We are looking for a crystal among 13 films with (110) faces whose ionisation energy is 7.23 eV, give or take 0.10 eV. Each candidate is calculated separately with PBEsol in the unnamed code. From earlier calculations we already know the mean nearest-neighbour distance of every candidate. The values are collected here:

| candidate | crystal structure | film | mean nearest-neighbour distance (Å) |
|---|---|---|---|
| MgVO3(110) | Cmcm | 4.7 Å | 1.73 |
| GaCuSe2(110) | I-42d | 13.8 Å | 2.37 |
| Pb2SeS(110) | P4mm | 9.2 Å | 2.82 |
| Cu4SeO(110) | P-43m | 13.2 Å | 1.97 |
| NaPN2(110) | I-42d | 7.0 Å | 1.79 |
| ZnO(110) | P4_2/mnm | 17.6 Å | 1.92 |
| AlGaInSb2P(110) | C222_1 | 5.7 Å | 2.56 |
| MgZn4O5(110) | I4/mmm | 6.4 Å | 2.11 |
| SrCaTe2(110) | P4/mmm | 12.9 Å | 3.17 |
| Ga2GeTe(110) | I-42d | 8.4 Å | 2.50 |
| V2Mn2O7(110) | C2/m | 5.0 Å | 1.78 |
| LaSO(110) | Cmce | 10.7 Å | 2.21 |
| YPO4(110) | I4_1/amd | 12.2 Å | 1.67 |

Among films with (110) faces, a larger mean nearest-neighbour distance mostly goes with a lower ionisation energy, according to earlier results. That helps us decide which candidate to try. The search begins with Pb2SeS(110). Its ionisation energy is 4.46 eV. That is too low, so we move to a crystal with a smaller mean nearest-neighbour distance: YPO4(110), at 1.67 Å. It gives 7.43 eV. Fitting a straight line to the last two results gives a mean nearest-neighbour distance of about 1.75 Å. The best match left is MgVO3(110) (1.73 Å), which comes out at 4.65 eV. After three runs, the search ends without a match. Going by the results so far and the rule we used to choose candidates, the crystal we want should have a mean nearest-neighbour distance between 1.67 Å and 1.73 Å, but none of the untried candidates falls in that range. The closest result was the one for YPO4(110), at 7.43 eV.